Candidates: 9 crystals with the fluorite structure. Target Fermi velocity 5.460 ×10⁵ m/s ± 0.100 ×10⁵ m/s. One calculation per candidate, WC, FLEUR. Geometry from a prior relaxation with r2SCAN.

Table of candidates with mean atomic mass, known in advance:

| candidate | mean atomic mass (u) |
|---|---|
| ScH2 | 16 |
| FeSi2 | 37 |
| LaH2 | 47 |
| RhSn2 | 113 |
| CoSi2 | 38 |
| YH2 | 30 |
| PdSn2 | 115 |
| LuH2 | 59 |
| PdSi2 | 54 |

Earlier results for crystals with the fluorite structure show that a higher mean atomic mass mostly goes with a higher Fermi velocity. This guides the choice of candidates here.

1. Run 1, PdSn2: Fermi velocity 9.503 ×10⁵ m/s.
2. Above target, so lower mean atomic mass next: YH2, mean atomic mass 30 u, gives 6.215 ×10⁵ m/s.
3. Too high, so the search moves to a lower mean atomic mass. ScH2, with 16 u, gives 5.495 ×10⁵ m/s.

This crystal fits. No further candidates checked.